Question: which of 11 cadmium-doped crystals that contain nitrogen has a change in volume per atom of 1.29 %, within 0.06 %? We calculate the change in volume per atom with PBE in the unnamed code, one candidate at a time. Here is the distance to the site's neighbours of each candidate, known from earlier calculations:

<table>
<tr><th>candidate</th><th>crystal structure</th><th>defect</th><th>mean distance to neighbours (Å)</th></tr>
<tr><td>Sc4AlInN6</td><td>C2/m</td><td>Cd-doped, cell of 24 atoms</td><td>2.34</td></tr>
<tr><td>ScAlIn2N4</td><td>P2/m</td><td>Cd-doped, −1% biaxial strain in the (001) plane, cell of 32 atoms</td><td>2.34</td></tr>
<tr><td>Y3In2N5</td><td>R-3m</td><td>Cd-doped, cell of 30 atoms</td><td>2.48</td></tr>
<tr><td>GaIn3N4</td><td>Cm</td><td>Cd-doped, +1.2% biaxial strain in the (001) plane, cell of 32 atoms</td><td>2.25</td></tr>
<tr><td>AlGa2As2N</td><td>Pm</td><td>Cd-doped, cell of 24 atoms</td><td>2.53</td></tr>
<tr><td>Sc3In2N5</td><td>C2/m</td><td>Cd-doped, cell of 30 atoms</td><td>2.39</td></tr>
<tr><td>AlN</td><td>zinc blende</td><td>Cd-doped, cell of 54 atoms</td><td>2.16</td></tr>
<tr><td>ZrTiInN</td><td>P-6m2</td><td>Cd-doped, cell of 32 atoms</td><td>3.10</td></tr>
<tr><td>YSc3Al2N6</td><td>C2</td><td>Cd-doped, cell of 36 atoms</td><td>2.38</td></tr>
<tr><td>LiSiNO</td><td>Pca2_1</td><td>Cd-doped, cell of 32 atoms</td><td>2.32</td></tr>
<tr><td>AlGaAsN</td><td>P3m1</td><td>Cd-doped, cell of 36 atoms</td><td>2.44</td></tr>
</table>

For cadmium-doped crystals that contain nitrogen, earlier results point one way: a larger distance to the site's neighbours mostly comes with a smaller change in volume per atom. The choice of candidate follows this.

Cd-doped ZrTiInN first. Its change in volume per atom is -0.01 %.

Since that is too low, we pick a crystal with a smaller distance to the site's neighbours, namely Cd-doped AlGa2As2N at 2.53 Å. It gives 1.30 %.

This crystal meets the condition, and the search ends here.